Using r2SCAN in VASP 6.6.1, candidates from 13 crystals of three elements are calculated one after another until one has a mean nearest-neighbour distance of 2.77 Å, within 0.03 Å. Known mean atomic masses of the candidates:

```
candidate  structure  mean atomic mass (u)
HfNbO4         P-4m2                    56
ZrWN2           Pmma                    76
NiCu2Sn      Heusler                    76
Mg2CdO3           R3                    35
Pt3SiGe         Cmcm                   137
Si5Ge6Sn          Pm                    58
SnPb4S5         Immm                   111
Ta5Al2C3        R-3m                    99
SrMg2O3         Immm                    31
ZrNbF6         Fm-3m                    37
TiNbO4            Cm                    34
ScBN2           P3m1                    21
GaPt6Bi       P4/mmm                   181
```

Earlier results show a pattern for crystals of three elements. Those with a higher mean atomic mass mostly also have a larger mean nearest-neighbour distance, which guides the next pick.

1. For Ta5Al2C3, the first candidate, the result is 2.32 Å.
2. Too low, so next is Pt3SiGe, with its higher mean atomic mass (137 u). It comes out at 2.55 Å.
3. On a straight line through the last two points, the target lies near a mean atomic mass of 173 u. GaPt6Bi (181 u) is nearest and yields 2.77 Å.

This crystal is the one looked for, found after three runs.